# Tuning the shortest interatomic distance of ZnSe (zinc blende) through the biaxial strain in the plane normal to [001]

For ZnSe (zinc blende), the goal is a shortest interatomic distance of 2.433 Å within 0.001 Å, and r2SCAN calculations in the unnamed plane-wave code are used to find the biaxial strain in the plane normal to [001] that achieves it. Because the runs could be performed only at -3, -2.5, -2, -1.5, -0.5 and 0 %, the search for the wanted value is restricted to these settings.

A first calculation at 0 % gives 2.453 Å. The value so far was too high. Because stretching a crystal usually moves its atoms apart, the next run used −2 %, which gave 2.440 Å. The straight line through the two latest points crosses the target at about −3.08 %, and the nearest available setting, −3 %, yields 2.433 Å. The result falls within the tolerance, which ends the search after three runs.